Here we search for the biaxial strain in the (0001) plane that brings the minimum direct gap of ScGaIn2O6 (R3) to 2.30 eV, to within 0.01 eV. Each trial is a calculation with AM05 in Quantum ESPRESSO. The structures used here were not relaxed with the same method but had been relaxed beforehand with PBE. Only -3.6, -2.4, -1.2 and 0 % are available as settings for the runs, and any answer must be chosen from among them.

To get started, we calculate at -3.6 % and obtain 2.42 eV. Since the first run sat at the edge of the available settings and its value was too high, all remaining candidates lie on one side. Of these, -1.2 % comes next, and it gives 2.36 eV. That step helped, though not enough. Going further, to 0 %, we get 2.30 eV. The result lies within the tolerance, which means the search is finished. Reaching 2.30 eV took three runs.